# Matching a wanted minimum direct gap among crystals of space group R3m that contain sulfur

Which of 13 crystals of space group R3m that contain sulfur has a minimum direct gap of 1.14 eV, within 0.10 eV? To find out, the minimum direct gap is calculated with HSE06 in VASP, one candidate at a time. The mean atomic masses of all candidates are known from the start:

| candidate | mean atomic mass (u) |
|---|---|
| GaHgSbS | 106.03 |
| YInS2 | 66.96 |
| AgAsSeS | 73.46 |
| MgZn3Se2S2 | 55.31 |
| MgS | 28.18 |
| CuSiAsS | 49.65 |
| AlCdPS | 50.61 |
| AgSbSeS | 85.17 |
| ZnS | 48.72 |
| MgHg3Se2S2 | 106.02 |
| CdHgS2 | 94.28 |
| Zn4CdSe3S2 | 67.50 |
| MgCd3Se2S2 | 72.95 |

The search is guided by earlier results for crystals of space group R3m that contain sulfur, in which a higher mean atomic mass usually came with a smaller minimum direct gap.

The first candidate is AlCdPS, with a minimum direct gap of 2.83 eV. That is too high, so the next candidate should have a higher mean atomic mass: AgSbSeS, at 85.17 u. It gives 1.31 eV. If the last two results are joined by a straight line, the target falls at a mean atomic mass of roughly 89.04 u. Of the remaining crystals, CdHgS2 (94.28 u) is nearest, and it yields 1.12 eV. This crystal meets the target, and the search stops here.